Which share of S replaced by Se gives CdS (zinc blende) a volume per atom of 24.30 Å³, within 0.20 Å³? We answer this with PBEsol+D3 calculations in SIESTA. Here the calculation accepts only a few settings, namely 0, 25, 50, 75 and 100 %.

A first calculation at 25 % gives 25.05 Å³. The value lies above the target. A single run gives no direction, so we add a second run at 0 %, which gives 24.27 Å³. This result meets the target within the tolerance, and the search ends. Exactly 24.30 Å³ corresponds, by interpolation between the runs, to about 1.0 %.